Which of 9 crystals of two elements has a bulk modulus of 55 GPa, within 2 GPa? To answer this, the bulk modulus is computed with r2SCAN+D3(BJ), using GPAW, for one candidate at a time.

The table below lists the volume per atom of each candidate, taken from earlier calculations.

| candidate | volume per atom (Å³) |
|---|---|
| Li3Bi (Fm-3m) | 18.2 |
| RbCl (rock salt) | 35.1 |
| CsCl (CsCl type) | 34.4 |
| GaSe (R3m) | 24.5 |
| NaH (rock salt) | 13.4 |
| ZrSe2 (CdI2 type) | 25.4 |
| KCl (rock salt) | 29.9 |
| CsI (CsCl type) | 47.7 |
| HfTe2 (Pa-3) | 29.3 |

The choice is guided by earlier results for crystals of two elements, in which a larger volume per atom was mostly accompanied by a lower bulk modulus.

For the first candidate, HfTe2, the calculated bulk modulus is 74 GPa.

Because the last result is too high, the search moves to a crystal with a larger volume per atom, namely RbCl (35.1 Å³). The result is 19 GPa.

From the last two results, a linear estimate puts the target at a volume per atom of about 31.3 Å³. The best match among the remaining candidates is KCl, with 29.9 Å³. It gives 22 GPa.

The search ended without a match. Judging from the results so far and the rule that guided the search, the sought crystal should have a volume per atom between 29.3 Å³ and 29.9 Å³, but none of the untried candidates falls in that range. The closest result, 74 GPa, belonged to HfTe2.